My goal was a mean nearest-neighbour distance of 2.4351 Å for Mo2SeS3 (C2/m), within 0.0010 Å, by adjusting the biaxial strain in the (100) plane. I did the calculations in UPET at the PET-MAD-S 1.6+D3(BJ) level. Runs are possible only at -0.8, 0, +0.8 and +1.6 %.

Starting at 0 %, I got a value of 2.4230 Å. The value so far was too low. Since stretching a crystal usually moves its atoms apart, I knew which side to go to, and the next run at +1.6 % gave 2.4356 Å. That falls within the tolerance, so I did not need further runs. It took two runs in all.